**Search among films that contain carbon for a wanted work function**

Target work function 5.224 eV, tolerance 0.070 eV, among 11 films that contain carbon. Calculations one candidate at a time, LDA in the unnamed code.

Earlier calculations give the following mean nearest-neighbour distance for the candidates.

| candidate | crystal structure | film | mean nearest-neighbour distance (Å) |
|---|---|---|---|
| Hf4CN2(100) | I4/mmm | 4.5 Å | 2.2006 |
| Si2Pb3C(100) | I-4m2 | 4.1 Å | 2.3992 |
| Ti5WC6(100) | C2/m | 6.4 Å | 2.0936 |
| SiSn2C(11-20) | R3m | 5.8 Å | 2.0935 |
| Pa3Ge2C4(001) | – | 9 Å, Ge at the surface | 1.9668 |
| NbWCN(010) | Cm | 5.8 Å | 2.0666 |
| Si4Ge3C(010) | Cm | 9.2 Å | 2.1134 |
| TiMo3C2N2(11-20) | P-3m1 | 4.3 Å | 2.0277 |
| Pa3Si2C4(001) | – | 9 Å, Si at the surface | 1.9035 |
| Si2Ge3C(100) | Imm2 | 5.5 Å | 2.0443 |
| YTaC2(11-20) | R-3m | 9.7 Å | 2.1580 |

The choice of candidate relies on earlier results for films that contain carbon, in which a larger mean nearest-neighbour distance mostly came with a smaller work function.

First candidate: Pa3Ge2C4(001), with a work function of 5.062 eV.

Being below the target, this result points to a crystal with a smaller mean nearest-neighbour distance. Pa3Si2C4(001), whose mean nearest-neighbour distance is 1.9035 Å, gives 5.185 eV.

This crystal is the one sought. Search complete.